## Pressure as a route to a target band gap in AlB5N6 (Cm)

Calculations with LDA in GPAW 26.7.0 are used to find the pressure at which AlB5N6 (Cm) has a band gap of 4.383 eV. A deviation of up to 0.004 eV is accepted. A run can be set up at 0, 4, 8 and 16 GPa, but not at any other setting.

A first run at 0 GPa gives 4.424 eV. The result of the first run, taken at an end of the available settings, is too high. This leaves the settings on one side only. With 8 GPa, the calculation gives 4.381 eV. This is within the tolerance. The search is complete.